I want the density of PdPt3Si2Ge2 (Pm) to come to 11.858 g/cm³, within 0.009 g/cm³, and I search for the biaxial strain in the (010) plane that achieves this with PET-MAD-S 1.6 calculations in UPET. I can only run the calculations at -0.75, 0, +0.75 and +1.5 %, so the answer must be picked from these settings.

I begin with +1.5 %, which yields 11.675 g/cm³.

The current result is too low. I use the fact that stretching a crystal usually lowers its density to choose the side, and run 0 %. The result is 11.791 g/cm³.

I fit a straight line to the last two runs and read off about -0.87 %. The run at -0.75 %, the nearest available setting, gives 11.852 g/cm³.

This meets the target of 11.858 g/cm³ within the tolerance, and the search stops.